We seek the biaxial strain in the (001) plane at which the band gap of CaS (rock salt) equals 1.996 eV to within 0.007 eV. The calculations use LDA as implemented in ABINIT. Runs are limited to -1.5, -0.75, 0, +0.75 and +1.5 %, and no intermediate settings are available.

A first calculation is made at 0 % and gives 1.973 eV. This is too low, and a single run does not show which way to go, so a second run is made at +1.5 %. It gives 2.018 eV. The last two results define a straight line that meets the target at about +0.77 %. At +0.75 %, the nearest setting available, the value is 1.996 eV. This lies within the tolerance, and the search is complete after three runs in total.